To find which of 12 crystals of space group P4/mmm had a shear modulus of 49.35 GPa (tolerance 5.00 GPa), I calculated the shear modulus candidate by candidate using VASP with PBEsol. The volume per atom of each candidate was already known from earlier calculations:

```
candidate   volume per atom (Å³)
CaCdF4                     13.22
BaNa4S2Cl2                 29.53
SrPdO2                     13.85
Al2Mo                      18.73
Ta3GaRu2                   15.87
MgZr2P3Cl                  20.01
TiRu2Si                    13.08
BaSrPCl                    30.57
LuYAl2O6                    9.79
NaLaSn2O6                  13.21
CsLiBr2                    37.75
Na2IF                      25.29
```

In earlier results for crystals of space group P4/mmm, the shear modulus was mostly lower when the volume per atom was larger, which I used to pick the next candidate.

First I calculated BaNa4S2Cl2. Its shear modulus was 7.41 GPa. Too low, so I moved to a smaller volume per atom and tried MgZr2P3Cl, whose volume per atom is 20.01 Å³. The result was 50.66 GPa. The result was within the tolerance, so the search among the crystals ended here after two runs.